# SrF2 (fluorite): biaxial strain in the (001) plane required for a specified band gap

Calculations with PBE+D3(BJ) in GPAW 26.7.0 are used to find the biaxial strain in the (001) plane at which SrF2 (fluorite) has a band gap of 6.68 eV, within 0.01 eV. Calculations can be performed at 0, +0.5, +1 and +1.5 % only.

The first run, at 0 %, gives 6.87 eV. With the first run at an end of the range and its value too high, only one direction is left to explore. The workflow continues with +0.5 %: 6.81 eV. The linear estimate from the last two runs is about +1.58 %. The run at +1.5 %, the closest available setting, gives 6.68 eV. This value is close enough to the target, and the search stops here.